Among 12 crystals of four elements, one with a minimum direct gap of 5.899 eV, within 0.200 eV, is to be found. Candidates are calculated one by one with HSEsol in VASP 6.6.1. The atomic positions and cell shapes come from an earlier relaxation with r2SCAN. We already know the mean atomic mass of all candidates:

```
candidate   structure  mean atomic mass (u)
Al5SbAs2P2        R3m                 46.85
NaLaSi2O6      P4/mmm                 31.41
AlGa3SbP3        Pmm2                 56.35
Sc2AlGaSe6         Cm                 66.04
TaNb2VO10          Pm                 41.26
Mg4SiGeO8        P3m1                 23.28
KTi2BiO6        I-42m                 43.98
WSiSn2O8          R3m                 48.11
Ca2TaAlO6       Fm-3m                 38.41
Cd6Te2Se3S       P3m1                 99.89
MgSn2TeO6       Fm-3m                 48.53
YTaPb2O6         Pmm2                 78.03
```

Earlier calculations on crystals of four elements show that the minimum direct gap mostly decreases as the mean atomic mass increases. This rule, which we apply only to crystals of four elements, guides the choice. The first candidate is Ca2TaAlO6, and its minimum direct gap comes out as 5.070 eV. We are below the target, so we move to NaLaSi2O6, with a lower mean atomic mass of 31.41 u. Its result is 5.744 eV. Since this crystal meets the target, the search is finished after two runs.